The aim is to find the biaxial strain in the (10-10) plane at which the density of ScInN2 (R-3m) reaches 6.29 g/cm³, within 0.02 g/cm³. Calculations with PBE in Quantum ESPRESSO are used to answer this. Calculations are available only at the settings -2, -1, 0, +1 and +2 %.

A first calculation at 0 % gives a value of 6.38 g/cm³. The value so far is too high. Since stretching a crystal usually lowers its density, the next run used +1 %, which gave 6.29 g/cm³. This meets the target of 6.29 g/cm³ within the tolerance, and the search concludes after two runs.